The strain along [11-20] under uniaxial stress at which the band gap of InSe (R3m) reaches 0.254 eV, within 0.007 eV, is determined from PBE+D3(BJ) calculations performed with the unnamed plane-wave code. No settings other than 0, +0.75, +1.5 and +2.25 % were available for the calculations.

An initial run at 0 % yields 0.296 eV. The value from the first run at an extreme setting was found to be too high, which left settings on one side only. +1.5 % was taken next and gave 0.203 eV. From a straight line through the two most recent results, the target is expected at about +0.68 %. At +0.75 %, the nearest available setting, 0.250 eV is obtained. This result is within the tolerance, so the search was concluded.